At which biaxial strain in the (100) plane does the volume per atom of Hf2TiCrN4 (P2/m) reach 10.718 Å³, within 0.010 Å³? PET-OMat-S calculations in UPET answer this. Calculations are available only at the following settings: 0, +0.5, +1 and +1.5 %.

The first run, at +0.5 %, gives 10.575 Å³.

The result is too low, and because stretching a crystal usually gives it more volume, the next setting is +1.5 %. It yields 10.714 Å³.

The result meets the target of 10.718 Å³ within the tolerance, so no further run is needed. The search took two runs.